Task: among 10 crystals that contain aluminium, find one whose formation energy is -0.3297 eV/atom, within 0.0300 eV/atom. The formation energy comes from PBEsol calculations in VASP, done one at a time.

The table below gives the volume per atom of every candidate, taken from earlier calculations.

```
candidate     structure  volume per atom (Å³)
Al4CoRh          P4/mmm                15.576
AlIn2Cu3O6         C2/m                12.366
Y3AlGa2In2N8         Cm                12.048
Al2Cu2S3O            Pm                14.913
NaAlTe2          I4/mcm                27.933
AlNiCuAg           P4mm                12.994
Al8CuRuMo2         Pmm2                17.560
Sc2Ta2Al3        P6/mmm                17.804
SrZrAl8            C2/m                19.890
Nb2Al3Pt       P6_3/mmc                15.387
```

Previous results for crystals that contain aluminium suggest a link: a larger volume per atom mostly comes with a higher formation energy. The choice of candidates follows this.

1. The first candidate is SrZrAl8. Its formation energy comes out as -0.1326 eV/atom.
2. Too high. The search moves to a smaller volume per atom and takes Sc2Ta2Al3 (17.804 Å³). Its result is -0.3278 eV/atom.

The result meets the target value -0.3297 eV/atom. This crystal is the one sought, found after two runs.